# Looking through crystals of three elements for the target volume per atom

Task: among 11 crystals of three elements, locate one whose volume per atom lies within 0.8 Å³ of 13.2 Å³. Each candidate gets its own optB88-vdW calculation in CP2K 2026.2.

We already have the mean atomic mass of each candidate, listed here:

\begin{tabular}{lrr}
\hline
candidate & structure & mean atomic mass (u) \\
\hline
WSnS4 & P-6m2 & 72 \\
Ba2PCl & R-3m & 85 \\
Ti3AlC2 & P6\_3/mmc & 32 \\
NbMoS4 & P-6m2 & 53 \\
Zr3CN2 & C2/m & 52 \\
Sc3InB & Pm-3m & 52 \\
Si6SnPb & R3m & 62 \\
Cd2TeSe & P-4m2 & 108 \\
CdGe2Br6 & P-3m1 & 82 \\
LuTlS2 & R-3m & 111 \\
LiAlSe2 & I-42d & 48 \\
\hline
\end{tabular}

Within crystals of three elements, earlier results show that a higher mean atomic mass mostly means a larger volume per atom. The search relies on this rule for these crystals only.

1. Cd2TeSe goes first, with a volume per atom of 33.1 Å³.
2. Since the value is too high, we try LiAlSe2, which has a lower mean atomic mass (48 u). Result: 23.4 Å³.
3. Above target, so a lower mean atomic mass is next: Ti3AlC2 (32 u) gives 12.8 Å³.

The result meets the target of 13.2 Å³, so this crystal is the answer.